Which of 14 crystals of the Cu3Au type has a bulk modulus of 165.1 GPa, within 10.0 GPa? We calculated the bulk modulus for one candidate at a time with LDA in SIESTA. For each candidate, the formation energy from earlier calculations is as follows:

| candidate | formation energy (eV/atom) |
|---|---|
| HfZn3 | -0.21 |
| TiZn3 | -0.22 |
| Au3Sn | -0.03 |
| AgAu3 | -0.05 |
| NiPt3 | -0.05 |
| Ni3Pt | -0.04 |
| ZnAu3 | -0.14 |
| Mg3Sn | -0.19 |
| PdIr3 | 0.18 |
| Ni3Sn | -0.18 |
| PtW3 | -0.04 |
| GaAu3 | -0.06 |
| Mg3Bi | -0.16 |
| Mg3Sb | -0.22 |

The choice is guided by earlier results for crystals of the Cu3Au type: in these, a higher formation energy usually comes with a higher bulk modulus.

1. First up is Mg3Sn: its bulk modulus comes out at 52.3 GPa.
2. The result is below the target, so we moved to GaAu3, whose formation energy is higher at -0.06 eV/atom. It gives 163.3 GPa.

This crystal matches the target of 165.1 GPa, and the search stops.